# InAs (zinc blende): setting the minimum direct gap with the thickness of a film with (110) faces

Using PBE in the unnamed code, we look for the thickness of a film with (110) faces that brings the minimum direct gap of InAs (zinc blende) to 0.85 eV, with a tolerance of 0.02 eV. The available settings are limited to 4.4, 6.6, 8.7 and 10.9 Å.

Our first try is at 10.9 Å, which gives 0.58 eV. The first run already used a setting at one end of the range, and its result came out too low. That leaves only the settings on one side, so the next run uses 8.7 Å, which gives 0.79 eV. That moved toward the target without reaching it. The next run is further on, at 6.6 Å, and gives 0.84 eV. This run hits the target. At 6.6 Å the value is 0.84 eV, and we needed three runs to get there.